Among 11 crystals of three elements, I searched for a band gap of 1.9 eV within 0.1 eV, running PBE in Quantum ESPRESSO for one candidate at a time. Candidates with their known mean atomic mass:

```
candidate  structure  mean atomic mass (u)
TaNbCo2       P4/mmm                    98
HfTiO4        I4_1/a                    48
AlAgO2          R-3m                    42
GePb2Se3       P-3m1                   121
BaTiTe3     P6_3/mmc                   114
Al6GaP7          R3m                    32
AlIn3N4        Pm-3m                    53
TaVN2          P-6m2                    65
Ta2NbC3       I4/mmm                    82
TiTaIr4        F-43m                   166
Si3C3N8           R3                    17
```

For crystals of three elements, previous results show a trend: higher mean atomic mass, mostly smaller band gap. The choice of candidates follows it. AlIn3N4 first: 0.4 eV. The result is too low. Si3C3N8, whose mean atomic mass is 17 u and so lower, gives 1.9 eV. This crystal meets the target within the tolerance. Total: two runs.